### Choosing the pressure at which ZnSnTe2 (R-3m) attains a required Fermi velocity

This section looks for the pressure at which the Fermi velocity of ZnSnTe2 (R-3m) comes to 8.21 ×10⁵ m/s (to within 0.05 ×10⁵ m/s). The calculations use PW91 in FLEUR. The crystal structures had been relaxed beforehand with another method, PBEsol. The choice of settings is limited to 0, 1, 2, 3 and 4 GPa, and no further values can be calculated.

A first calculation at 0 GPa yields 7.74 ×10⁵ m/s.

With the first run already at an end of the range and its value too low, there was just one direction left to go. Moving that way to 1 GPa gave 7.98 ×10⁵ m/s.

The last two points, joined by a straight line, reach the target at about 2.0 GPa. The closest available setting, 2 GPa, gives 8.22 ×10⁵ m/s.

This is within the tolerance of the target, and the search is complete.